We looked for the biaxial strain in the (0001) plane that brings the mean nearest-neighbour distance of WMoSeS3 (P3m1) to 2.4321 Å, with a tolerance of 0.0005 Å, using PBE+D3(BJ) in GPAW 26.7.0. The calculations could be done at -0.5, 0, +0.5 and +1 % only.

The run at -0.5 % comes out at 2.4219 Å. So far the value is too low. We know that stretching a crystal usually moves its atoms apart, so the next step was +0.5 %, which gave 2.4284 Å.

Drawing a straight line through the last two results puts the target near +1.07 %, so we ran the closest available setting, +1 %, and got 2.4318 Å. This is close enough to 2.4321 Å, and we are done after three runs.